Calculations with PET-MAD-S 1.6 in UPET 0.3.1 are used to find the biaxial strain in the (001) plane at which Pd3PtSiGe3 (Pm) has an in-plane stress of 3.221 GPa. A deviation of up to 0.400 GPa is accepted. Only -2, -1, +1 and +2 % are possible as settings for the runs.

The first run, at -2 %, gives -3.987 GPa. The current result is too low, and more stretching needs more tensile stress. The search therefore continues with -1 %, which gives -1.961 GPa. A linear estimate from the last two runs points to about +1.6 %. The closest setting on offer is +2 %. It gives 3.377 GPa. That meets the target within the tolerance, so the search finishes with three runs.

The following table gives each run in sequence, from first to last.

\begin{tabular}{lr}
\hline
strain (\%) & in-plane stress (GPa) \\
\hline
-2 & -3.987 \\
-1 & -1.961 \\
2 & 3.377 \\
\hline
\end{tabular}